# Finding the biaxial strain in the (0001) plane that gives ZrSnTe4 (P-3m1) a target mean nearest-neighbour distance

Here we search for the biaxial strain in the (0001) plane that brings the mean nearest-neighbour distance of ZrSnTe4 (P-3m1) to 2.9805 Å within 0.0006 Å, using rVV10 in the unnamed code. Only -0.5, 0, +0.5 and +1 % can be chosen as settings for a run.

Our first calculation is at 0 %. It gives 2.9767 Å. The current value is too low, and since stretching a crystal usually moves its atoms apart, we choose +1 % for the next run. It yields 2.9842 Å.

A linear estimate from the last two runs puts the target near +0.51 %. We run at +0.5 %, the closest available setting, and get 2.9802 Å. This is close enough to 2.9805 Å, so the search is complete after three runs.